## The in-plane stress of Zn4CdS5 (R3m) as a function of biaxial strain in the (10-10) plane

Calculations with Stillinger-Weber in LAMMPS 22 Jul 2025 serve to find the biaxial strain in the (10-10) plane that brings the in-plane stress of Zn4CdS5 (R3m) to -3.6 GPa, to within 0.3 GPa. Calculations are available only at -2.4, -1.2, +1.2 and +2.4 %, so the answer must be chosen from these settings.

The first run, at -1.2 %, gives -1.6 GPa.

The value so far is too high. Since more stretching needs more tensile stress, the next run uses -2.4 %, which gives -3.5 GPa.

At -2.4 %, the result of -3.5 GPa is close enough to -3.6 GPa. In total the search took two runs.